The aim here is to find the strain along [010] under uniaxial stress at which HfTiSi2 (Pmc2_1) has a mean nearest-neighbour distance of 2.5115 Å, within 0.0010 Å. The calculations use PBEsol in VASP. We only have calculations at -3, -2, -1 and 0 %, so those are the settings to choose from.

At 0 %, the first result is 2.5172 Å. The value so far is too high. Since stretching a crystal usually moves its atoms apart, the next setting to try is -1 %, which gives 2.5112 Å. That counts as a match for the target, and the search ends here after two runs.